At what strain along [1-100] under uniaxial stress does the density of CrN (P6_3/mmc) reach 6.859 g/cm³, within 0.006 g/cm³? This is determined by calculations with MACE-MPA-0 in MACE. Calculations are possible at -3, -2, -1 and 0 % and at no other settings.

The first run, at 0 %, gives 6.742 g/cm³. The value obtained is too low. Physically, stretching a crystal usually lowers its density. The search accordingly proceeds to −1 %, with a result of 6.780 g/cm³.

Drawing a straight line through the last two results places the target at about −3.1 %. The run is made at −3 %, the nearest setting, and gives 6.856 g/cm³. The result lies within the tolerance of the target value, so the search is complete after three runs.